Which of 10 crystals that contain rubidium has a band gap of 2.52 eV, within 0.30 eV? To find out, I calculated the band gap of the candidates one at a time with mBJ in VASP 6.6.1. The crystal structures had been relaxed beforehand with PBEsol. For all candidates the mean atomic mass was already available, as follows:

```
candidate   structure  mean atomic mass (u)
RbBe2BO3F2        R32                 22.26
Rb2SiF6         Fm-3m                 34.78
Rb2S         P6_3/mmc                 67.67
Rb3KHg2O4        Amm2                 76.07
RbAuO2           Cmcm                 78.61
RbInSe2          R-3m                 89.56
RbYS2            R-3m                 59.62
RbTcO4         I4_1/a                 41.08
Rb2SrZnF6      P4/mmm                 43.79
Rb2ZnF4        I4/mmm                 44.62
```

To choose the next candidate, I relied on earlier results for crystals that contain rubidium: those with a higher mean atomic mass mostly show a smaller band gap.

1. For Rb2SrZnF6, the first candidate, the result was 7.35 eV.
2. As the value was too high, I moved to Rb3KHg2O4, whose mean atomic mass of 76.07 u is higher. It gave 3.69 eV.
3. Joining the last two results by a straight line suggests a mean atomic mass of about 86.39 u. I took RbInSe2 (89.56 u), the nearest of those left, and obtained 2.39 eV.

This is the crystal sought. The search took three runs in total.